We want to know at which biaxial strain in the (001) plane the minimum direct gap of YNiSb (half-Heusler) reaches 1.23 eV, within 0.01 eV. We answer this with PBEsol calculations in GPAW. Runs are available at -3.6, -2.4, -1.2 and 0 % and at no other settings.

The search opens with a run at -1.2 %, which gives 1.27 eV. That is above the target. To learn which way to go we need a second point, and at -2.4 % the result is 1.23 eV. With this result inside the tolerance, we stop after two runs.